Goal: find which of 12 single layers comes to an ionisation energy of 5.90 eV, within 0.07 eV. I ran PBEsol in the unnamed plane-wave code, one candidate after another. For each candidate, the band gap from earlier calculations is as follows.

| candidate | band gap (eV) |
|---|---|
| Cr2BrClO2 | 0.565 |
| WO2 | 1.431 |
| WSeS | 1.705 |
| BiBrO | 2.385 |
| Pb3Bi2Sb4Te12 | 0.817 |
| ZrS3 | 0.997 |
| W3Te2Se4 | 1.431 |
| PtS2 | 1.776 |
| Li3ScGa2S6 | 2.397 |
| ZrHf2Se3S3 | 0.687 |
| InSe | 1.644 |
| CaHI | 3.789 |

Earlier results for single layers show that those with a larger band gap mostly have a higher ionisation energy. I used this to guide the choice.

First candidate: WO2, with 6.32 eV. To bring the value down I chose Pb3Bi2Sb4Te12, with a smaller band gap (0.817 eV). It gives 5.18 eV. A straight line through the last two results puts the target at a band gap of about 1.205 eV. The nearest candidate left is ZrS3 (0.997 eV), and it gives 5.93 eV. This crystal fits the target within the tolerance, and I stopped the search after three runs.